Target: a maximum zone-centre phonon frequency without LO shift of 342.14 cm⁻¹, within 10.00 cm⁻¹, among 12 crystals that contain gallium. Each candidate is calculated in turn using PET-OMAD-S in UPET. The bulk modulus of each candidate, from earlier calculations, is listed below.

```
candidate       structure  bulk modulus (GPa)
Li4Ga2CdPd            R3m                  57
Ga7BN8                 Pm                 195
CaZn2Ga2           P4/nmm                  60
Ga2CdS4               I-4                  40
Al2Ga5Bi3As4          R3m                  50
Li2GaRh             F-43m                  89
Ga4SbAs2P              Cm                  62
GaSb          zinc blende                  48
Ga3Cu2              P-3m1                  84
GaInAsN              P3m1                  88
GaP              P4_2/mnm                  74
Ga4Te3Se3              C2                  25
```

The choice is guided by earlier results for crystals that contain gallium: where the bulk modulus is higher, the maximum zone-centre phonon frequency without LO shift is mostly higher too.

The search starts with Ga4Te3Se3, which gives 244.62 cm⁻¹.

That is too low. The next candidate has a higher bulk modulus: Al2Ga5Bi3As4 (50 GPa), which gives 336.78 cm⁻¹.

The result for Al2Ga5Bi3As4, 336.78 cm⁻¹, meets the target of 342.14 cm⁻¹.